Calculations with PBE in Quantum ESPRESSO 7.5 are used to determine the strain along [110] under uniaxial stress at which the band gap of NbAlPb2O6 (P4/mmm) equals 0.894 eV, within 0.007 eV. It is assumed that runs are possible at 0, +1, +2 and +3 % and at no other settings.

The search is begun at 0 %, where 0.967 eV is found.

At the first setting, which lies at one end of those available, the value is too high. It follows that the next candidate is +1 %. This run gives 0.940 eV.

The linear estimate from the last two runs is about +2.7 %. Since +3 % is the nearest available setting, it is chosen, and it gives 0.874 eV.

If the last two points are joined by a straight line, the target is met at roughly +2.4 %. At +2 %, the nearest setting that can be used, the result is 0.909 eV.

No setting meets the tolerance. The neighbouring settings +2 % and +3 % give results on either side of 0.894 eV, and the nearer of them, from +2 %, is 0.909 eV. Linear interpolation between the two places the target at about +2.4 %.